# HfMoSi2C4 (P3m1): matching a target volume per atom through the biaxial strain in the (0001) plane

In this example we wanted to know at which biaxial strain in the (0001) plane the volume per atom of HfMoSi2C4 (P3m1) reached 12.100 Å³, within 0.030 Å³. We answered this with PET-OMat-S calculations in UPET. We could only run calculations at -3, -2, -1 and 0 %, so we limited the search to these settings.

At 0 %, the first calculation gave 12.474 Å³. At this point the value was too high. We knew that stretching a crystal usually gives it more volume, so we chose -1 % as the next setting, on the side that this pointed to. It gave 12.296 Å³.

A straight line through the last two runs reached the target at about -2.1 %. The nearest setting available was -2 %, which gave 12.120 Å³. This was within the tolerance, so the search stopped here.